Which of the crystals that contain carbon has the minimum direct gap we want

The question is which of 9 crystals that contain carbon has a minimum direct gap of 1.60 eV, within 0.08 eV. I calculated the minimum direct gap for one candidate at a time, with AM05 in Elk 10.4.9. The structures were not relaxed with the method used here. That step was done with PBEsol. Below is the mean atomic mass of each candidate, known before the search.

```
candidate    structure  mean atomic mass (u)
SiC               P3m1                  20.0
SnC        zinc blende                  65.4
TiSiC2            P3m1                  25.0
Ge3C5            P-43m                  34.7
SiC             P6_3mc                  20.0
HfC        zinc blende                  95.3
SnC               P3m1                  65.4
Cu2CN2          I4/mmm                  33.4
SnC             P6_3mc                  65.4
```

Among crystals that contain carbon, a higher mean atomic mass mostly goes with a smaller minimum direct gap. That is what earlier results show. It guided my choice here.

The search began with SiC (P6_3mc). That gives 3.03 eV.

That is too high. So the next candidate has a higher mean atomic mass: SnC (zinc blende), at 65.4 u. It gives 0.87 eV.

Too low, so I picked Ge3C5, whose mean atomic mass is lower at 34.7 u. Its result is 1.64 eV.

That settles it, after three runs in total.